### Adjusting biaxial strain in the (100) plane to reach a set in-plane stress for GaPb2SbO6 (P4/mmm)

Runs with PET-OMAD-S in UPET are used to locate the biaxial strain in the (100) plane at which the in-plane stress of GaPb2SbO6 (P4/mmm) equals -3.345 GPa, within 0.600 GPa. Available settings for the runs: -2, -1, +1 and +2 %. No other values can be run.

Run 1, at +1 %, gives 2.752 GPa.

Current value: too high. Since more stretching needs more tensile stress, the next setting is -2 %. Result: -6.580 GPa.

From a linear estimate through the last two points, the target lies at about -1.0 %. The nearest setting available is -1 %, which gives -3.105 GPa.

The target was -3.345 GPa, and this result is within tolerance. Done.

All runs described above are listed below in the order they were made.

| strain (%) | in-plane stress (GPa) |
|---|---|
| 1 | 2.752 |
| -2 | -6.580 |
| -1 | -3.105 |